The question addressed is which of 11 crystals that contain boron has a formation energy of 0.211 eV/atom, within 0.030 eV/atom. The formation energy is calculated one candidate at a time with LDA in CP2K 2026.2.

Each candidate is listed below with its mean atomic mass, which was known beforehand.

\begin{tabular}{lr}
\hline
candidate & mean atomic mass (u) \\
\hline
B4SbAsP2 (Pmm2) & 37.7 \\
InBN2 (Pmn2\_1) & 38.4 \\
B7SbN8 (Pmm2) & 19.3 \\
AlGa2BN4 (R3m) & 29.2 \\
Ti2B (Fd-3m) & 35.5 \\
InB3As2N2 (Pmm2) & 40.6 \\
ScBAs2 (P3m1) & 51.4 \\
Ga2B2PN3 (Pmm2) & 29.3 \\
GaB3Sb2AsP (Pm) & 56.4 \\
Ga2BSb3 (P3m1) & 85.9 \\
GaBSbP (P3m1) & 58.3 \\
\hline
\end{tabular}

Earlier results for crystals that contain boron show that those with a higher mean atomic mass mostly have a higher formation energy. This trend is used to guide the choice of candidates.

A first calculation was made for ScBAs2, giving −0.089 eV/atom.

To bring the result up, a candidate with a higher mean atomic mass is needed. The next calculation is for GaB3Sb2AsP, with a mean atomic mass of 56.4 u, and gives 0.215 eV/atom.

With this result, the crystal sought is identified, and the search is stopped.